## WN (wurtzite): setting the lattice parameter a with the share of W replaced by Ti

The question here is at which share of W replaced by Ti the lattice parameter a of WN (wurtzite) reaches 2.89 Å, within 0.01 Å. We answer it with PBEsol calculations in VASP. The available settings are limited to 0, 5.56, 12.5 and 25 %.

At 12.5 %, the first calculation yields 2.93 Å. That is too high, and a single run doesn't tell us which way to go, so a second run is made at 5.56 %. It gives 2.91 Å. That moved toward the target without reaching it. The next run is further on, at 0 %, and gives 2.89 Å. This is close enough to the target, and no further runs are needed.